Searching among films that contain palladium for a given maximum atomic spin moment

Which of 12 films that contain palladium has a maximum atomic spin moment of 2.99 μB, within 0.09 μB? The maximum atomic spin moment is calculated with PBEsol in Quantum ESPRESSO, one candidate at a time. Earlier calculations give the following densities of states near the Fermi level for the candidates.

| candidate | crystal structure | film | DOS within 0.2 eV of the Fermi level (states/eV per atom) |
|---|---|---|---|
| Ni4Pd(100) | C2/m | 7.2 Å | 1.7 |
| CoNi2Pd2(110) | I4mm | 3.7 Å | 1.5 |
| CoNiPdPt(110) | P4mm | 7.5 Å | 1.3 |
| CrPdSbP(10-10) | – | 7 Å, P at the surface | 0.6 |
| CrPdSb2(10-10) | P-3m1 | 10.6 Å | 0.6 |
| CoNiPd2(110) | Pmmm | 8.5 Å | 1.4 |
| Co3NiPd(001) | – | 8 Å, Ni at the surface | 1.3 |
| NiPd3(001) | C2/c | 8.8 Å | 1.7 |
| Co5Pd2(110) | – | 9 Å, Pd at the surface | 1.1 |
| Ni3PdPt2(100) | – | 8 Å, Pt at the surface | 1.5 |
| FePd(10-10) | NiAs type | 9.3 Å | 0.8 |
| Co3Pd2(110) | I4/mmm | 3.7 Å | 1.3 |

Guide for the choice: in earlier results for films that contain palladium, the maximum atomic spin moment was mostly smaller where the density of states near the Fermi level was higher.

1. Starting with Co3Pd2(110), the maximum atomic spin moment comes out at 2.02 μB.
2. The result is below the target. We move to a lower density of states near the Fermi level and take FePd(10-10) (0.8 states/eV per atom), which gives 2.98 μB.

This crystal is the one sought, and the search ends here.